AlAg (WC type): strain normal to the plane as controlled by biaxial strain in the (0001) plane

The question addressed here is what biaxial strain in the (0001) plane gives AlAg (WC type) a strain normal to the plane of 1.541 %, to within 0.200 %. Each step is a calculation with LDA, carried out in Quantum ESPRESSO. The available settings are limited to -1.6, -0.8, +0.8 and +1.6 %.

The search begins at +1.6 %, which yields -1.559 %.

The value so far is too low. Since a crystal that is stretched in a plane usually gets thinner across it, the next run used -0.8 %, which gave 0.679 %.

The last two runs, joined by a straight line, point to about -1.72 %. Taking the nearest available setting, -1.6 %, gives 1.486 %.

This meets the target within the tolerance, and the search finished after three runs.

For reference, the runs are summarised below in the order in which they were performed.

| strain (%) | normal strain (%) |
|---|---|
| 1.6 | -1.559 |
| -0.8 | 0.679 |
| -1.6 | 1.486 |